## AlGaAg2Se4 (I-4): density controlled by biaxial strain in the (001) plane

At what biaxial strain in the (001) plane does AlGaAg2Se4 (I-4) have a density of 5.300 g/cm³, within 0.004 g/cm³? Calculations with r2SCAN in VASP answer this. Calculations are available only at the following settings: -1.6, -0.8, 0, +0.8 and +1.6 %.

The search begins at 0 %, with a result of 5.279 g/cm³. So far the result is too low, and stretching a crystal usually lowers its density. The search therefore moves to -1.6 %, which gives 5.327 g/cm³. On a straight line through the previous two results the target falls at about -0.70 %. Running at -0.8 %, the nearest setting, gives 5.302 g/cm³. With that, the result lies within the tolerance, and the search stops after three runs.